## Determination of the biaxial strain in the (001) plane required for a target strain normal to the plane in Ta3W2C5 (I4/mmm)

Calculations at the PET-OMAD-S level with UPET were used to find the biaxial strain in the (001) plane for which the strain normal to the plane of Ta3W2C5 (I4/mmm) equals 0.48 % to within 0.09 %. The available settings are restricted to -1.6, -0.8, +0.8 and +1.6 %.

The search was started at -1.6 %, where 0.95 % was found.

The value obtained so far was too high. Since a crystal that is stretched in a plane usually gets thinner across it, the search moved to -0.8 %, which gave 0.48 %.

This is within the tolerance, and the search was therefore ended.